## A target minimum optical phonon frequency among crystals of three elements

A minimum optical phonon frequency of 39.11 cm⁻¹, within 5.00 cm⁻¹, is the target for a search among 10 crystals of three elements. Each candidate is calculated in turn with PET-OMAD-S+D3(BJ) in UPET. For every candidate, the mean atomic mass is available in advance, as listed here.

```
candidate  structure  mean atomic mass (u)
Si5GeC4          I-4                    26
ScInN2          R-3m                    47
Mg2ZnCl6        C2/m                    36
Al4SbAs3         R3m                    57
GaInN2         P-4m2                    53
Si5SnC6         P3m1                    28
Sc3In2N5        R-3m                    43
GaCuO2      P6_3/mmc                    41
In5SbP4          R3m                    82
BeSnAs2        I-42d                    69
```

A trend is known from earlier results for crystals of three elements: a higher mean atomic mass mostly goes with a lower minimum optical phonon frequency. It is applied here to guide the choice.

Calculation of the first candidate, GaInN2, yields 139.09 cm⁻¹. With the result too high, In5SbP4 is calculated next, as its mean atomic mass of 82 u is higher. The value obtained is 18.11 cm⁻¹. A linear estimate from the last two results places the target at a mean atomic mass near 77 u. The closest remaining candidate is BeSnAs2, at 69 u, which yields 69.50 cm⁻¹. No crystal was found. The mean atomic mass sought was narrowed to the range from 69 u to 82 u by the results and the guiding rule, and no untried candidate falls within it. The closest value, 18.11 cm⁻¹, was recorded for In5SbP4.